Finding the strain along [100] under uniaxial stress that gives SiSn3O8 (P2) the volume per atom I want

To find the strain along [100] under uniaxial stress at which SiSn3O8 (P2) has a volume per atom of 11.193 Å³ (within 0.006 Å³), I ran a series of PET-OMat-S calculations with UPET 0.3.1. The calculations can only be done at 0, +1, +2 and +3 %, not at values in between.

A first calculation at 0 % comes out at 11.155 Å³. Because stretching a crystal usually gives it more volume, a result that is too low points toward +2 %. Running that setting gives 11.232 Å³. A linear estimate from the last two results points to roughly +1.0 %. Running at +1 %, the nearest setting to that, gives 11.193 Å³. That falls within the tolerance, so no further runs are needed.